## Target density in crystals of space group Pmmm

Among 12 crystals of space group Pmmm, the target is a density of 1.833 g/cm³ to within 0.400 g/cm³. Calculations use LDA in SIESTA 5.4.2 and treat one candidate at a time.

The following table gives the known mean atomic mass of every candidate.

| candidate | mean atomic mass (u) |
|---|---|
| Mg3ZnO4 | 25.29 |
| Ti3MoSi4 | 43.99 |
| CaLiAlP2 | 27.19 |
| TiTa3C4 | 79.85 |
| Cu2SeI2 | 91.97 |
| TaRu2W | 141.73 |
| TaCoAgRu | 112.21 |
| NaZnHI2 | 68.64 |
| NaZnHCl2 | 32.06 |
| RbMgHBr2 | 54.12 |
| NaZnHBr2 | 49.84 |
| Al3RhRu2 | 64.33 |

For crystals of space group Pmmm, earlier results indicate that the density is mostly higher where the mean atomic mass is higher. The choice of candidates follows this trend. For TiTa3C4, the first candidate, the density comes out at 12.596 g/cm³. Since the value is above the target, the next candidate has a lower mean atomic mass: CaLiAlP2 at 27.19 u, giving 1.995 g/cm³. This value matches the target of 1.833 g/cm³ within the tolerance, so the search ends with this crystal.